## Target band gap: a search across crystals that contain antimony

To find which of 10 crystals that contain antimony has a band gap of 0.778 eV within 0.030 eV, I calculated the candidates one by one with PBE+D3(BJ) in CP2K. The table below gives the formation energy of every candidate, taken from earlier calculations.

```
candidate         formation energy (eV/atom)
AlGa2InSb4 (Cm)                       -0.061
SbAsTe2Se (R3m)                       -0.123
Sb2Se3 (Pnma)                         -0.238
BiSbBr6 (C2)                          -0.920
KNa2SbBr6 (P4/m)                      -1.284
AlGaIn2Sb4 (I-4)                      -0.082
GaSb (P4/mmm)                          0.119
In5Sb3AsP (R3m)                       -0.064
Sb2Te3 (C2/c)                         -0.013
InB5Sb3N3 (C2)                         0.237
```

I picked the next candidate using a trend seen in earlier results for crystals that contain antimony, where those with a higher formation energy mostly have a smaller band gap. The band gap of In5Sb3AsP, the first candidate, is 0.000 eV. Because this is too low, I picked Sb2Se3 next, with a lower formation energy (-0.238 eV/atom). The calculation yields 0.702 eV. Since the result falls short of the target, the next candidate has a lower formation energy. I took BiSbBr6 (-0.920 eV/atom) and obtained 2.271 eV. I stopped the search at this point. The results and the search rule put the wanted formation energy between -0.920 eV/atom and -0.238 eV/atom, but no untried candidate lies in this interval. Of the crystals I computed, Sb2Se3 came closest, at 0.702 eV.